The biaxial strain in the (001) plane at which TiGeSnC (Pmm2) attains a prescribed density of states near the Fermi level

This section determines, by calculation with LDA in CP2K 2026.2, the biaxial strain in the (001) plane that gives TiGeSnC (Pmm2) a density of states near the Fermi level of 0.599 states/eV per atom to within 0.003 states/eV per atom. The geometries on which these values rest were obtained by relaxation with PBE. At settings other than -1, -0.5, 0, +0.5 and +1 %, no runs could be done.

The first run, at 0 %, gives 0.608 states/eV per atom. The result exceeds the target, and one run alone does not show which way the setting should change. A second run at -1 % gives 0.577 states/eV per atom. A linear estimate from the last two results places the target near -0.29 %. The run is made at -0.5 %, the closest available setting, and yields 0.591 states/eV per atom. Between the adjacent settings -0.5 % and 0 % the result passes the target of 0.599 states/eV per atom without either value lying within the tolerance. The nearest result is that of -0.5 %, 0.591 states/eV per atom. Interpolating linearly, the target would be reached at about -0.26 %.